**Finding the biaxial strain in the (0001) plane that gives GaAlN2 (P3m1) a target in-plane stress**

Goal: an in-plane stress of -2.53 GPa (tolerance 0.40 GPa) for GaAlN2 (P3m1), by adjusting the biaxial strain in the (0001) plane. Method: PBEsol in Quantum ESPRESSO 7.5. In this setup, runs are possible only at -1, -0.5, +0.5 and +1 %.

The first run, at +1 %, gave 4.25 GPa.

The last value was too high. Because more stretching needs more tensile stress, I chose -0.5 % for the next run, and it gave -2.26 GPa.

The result lies within the tolerance of the target, so no further runs are needed.